**Matching a required effective electron mass within crystals that contain aluminium**

The effective electron mass of 12 crystals that contain aluminium is calculated one candidate at a time, with PBE in VASP, until one reaches 0.586 mₑ within 0.020 mₑ. For each candidate, the band gap from earlier calculations is:

| candidate | structure | band gap (eV) |
|---|---|---|
| Li3Al2GaO6 | C2/m | 4.935 |
| Sc8AlInN10 | R-3m | 0.307 |
| Al2GaIn5As2P6 | Cm | 0.408 |
| Mg2Al3InS8 | R-3m | 1.806 |
| AlH3 | R-3c | 2.180 |
| CaLiAlF6 | P-31c | 7.656 |
| La2AlBiO6 | R-3 | 1.998 |
| ScAl4GaN6 | Cm | 3.368 |
| Sc2AlGa3N6 | Cm | 1.902 |
| Al4SbAs3 | P-43m | 0.722 |
| Zn3AlGaO6 | R3m | 1.198 |
| Al2Ga3As3P2 | Imm2 | 1.230 |

Among crystals that contain aluminium, those with a larger band gap have mostly had a larger effective electron mass in earlier results, and the search uses this.

The first candidate is Sc2AlGa3N6, with an effective electron mass of 0.222 mₑ.

The result lies below the target, so Li3Al2GaO6 is tried next, as its band gap is larger (4.935 eV). It gives 0.505 mₑ.

The value falls short of the target, so the next candidate has a larger band gap. CaLiAlF6, at 7.656 eV, gives 0.588 mₑ.

That is close enough to the target, and this crystal is the one looked for.